I looked for the pressure at which the lattice parameter a of Fe2CoNi (Heusler) comes to 5.56 Å, within 0.01 Å, using EAM in LAMMPS. The available settings for runs are 0, 3, 6 and 12 GPa, and no others.

The first run, at 0 GPa, gives 5.68 Å.

The value so far is too high. Since pressure usually shortens the lattice parameters, the next run was 6 GPa, which gave 5.61 Å.

Drawing a straight line through the last two results puts the target near 10.3 GPa. I ran the nearest setting, 12 GPa, and got 5.56 Å.

This lies within the tolerance of the target, which ends the search.